Among 17 crystals of four elements, one with a maximum zone-centre phonon frequency without LO shift of 648.67 cm⁻¹ is sought. The tolerance is 20.00 cm⁻¹. Candidates are calculated one after the other with optB88-vdW in CP2K.

Earlier calculations give the bulk modulus of each candidate. The table lists them.

| candidate | structure | bulk modulus (GPa) |
|---|---|---|
| Cd4TeSeS2 | P4mm | 44.05 |
| InSnPBr | R3m | 29.26 |
| YScAlN3 | P3m1 | 190.43 |
| ZrWTe2S2 | P-6m2 | 42.05 |
| AlGa2As2P | I-4m2 | 66.27 |
| GeSn2Te2Se | P-3m1 | 42.95 |
| BiSbTe2Se | R3m | 30.43 |
| Zn3HgSeS3 | P3m1 | 60.60 |
| Al3BAs2P2 | P3m1 | 81.79 |
| HfPtSe2S2 | Pm | 39.85 |
| NbWSe2S2 | P3m1 | 52.97 |
| CuBiTeCl2 | Cmcm | 30.96 |
| GaInAsN | P3m1 | 66.15 |
| AlInBiAs | P3m1 | 42.40 |
| BiSbTeSe2 | R3m | 34.24 |
| AlIn2Sb2P | I-4m2 | 46.24 |
| CsRbICl | P4mm | 11.40 |

Earlier results cover crystals of four elements. In them, a higher maximum zone-centre phonon frequency without LO shift usually accompanies a higher bulk modulus. That trend guides which candidate comes next.

The opening candidate is GaInAsN, with a result of 565.06 cm⁻¹.

The result is too low. Next comes Al3BAs2P2, with a higher bulk modulus of 81.79 GPa. Its value is 656.81 cm⁻¹.

It matches the target of 648.67 cm⁻¹. The search stops after two runs.